Finding the biaxial strain in the (100) plane that gives TaNb3C2N2 (C2/m) the wanted mean nearest-neighbour distance

For TaNb3C2N2 (C2/m), we search for the biaxial strain in the (100) plane that gives a mean nearest-neighbour distance of 2.218 Å, with a tolerance of 0.002 Å. The calculations use AM05 in SIESTA. The available settings are 0, +1.5, +3 and +4.5 %. Nothing in between can be computed.

Our starting point is 0 %, with a result of 2.182 Å.

It helps to remember that stretching a crystal usually moves its atoms apart. Our value is too low, so +1.5 % is the next setting on the right side, and it gives 2.193 Å.

A linear estimate from the last two runs points to about +4.9 %. We take +4.5 %, the closest available setting, and get 2.217 Å.

That falls within the tolerance, so the search is finished.

Below is the full list of runs, kept in the order in which they were made.

```
strain (%)	mean nearest-neighbour distance (Å)
0	2.182
1.5	2.193
4.5	2.217
```